At which biaxial strain in the (110) plane does the volume per atom of TiO2 (rutile) come to 10.88 Å³, within 0.03 Å³? This question is answered here with PBE calculations in GPAW. Only the settings -1.2, 0, +1.2 and +2.4 % were available for the runs.

At 0 %, the first calculation gives 10.69 Å³. Physics gives a clear hint here: stretching a crystal usually gives it more volume. With the value too low, the next setting to try was +2.4 %, and it produced 11.12 Å³. According to a straight line through the last two points, the target lies at about +1.1 %. The nearest setting that can be used is +1.2 %, which gives 10.90 Å³. This is close enough to the target of 10.88 Å³, so the search ended after three runs.

All the runs discussed so far are summarised below in the sequence in which they were performed.

| strain (%) | volume per atom (Å³) |
|---|---|
| 0 | 10.69 |
| 2.4 | 11.12 |
| 1.2 | 10.90 |